At which pressure does the density of MnFe3CoNi3 (Pmm2) reach 9.066 g/cm³, within 0.020 g/cm³? Calculations with PBEsol in the unnamed code answer this. The available settings are 0, 3, 6 and 9 GPa, and no others can be run.

The search starts at 0 GPa. The result is 8.660 g/cm³. The current result is too low, and pressure raises the density. The search therefore continues with 6 GPa, which gives 8.938 g/cm³.

A straight line through the last two points crosses the target at about 8.8 GPa. Of the available settings, 9 GPa is nearest. It gives 9.077 g/cm³. This is within the tolerance, and the search ends after three runs.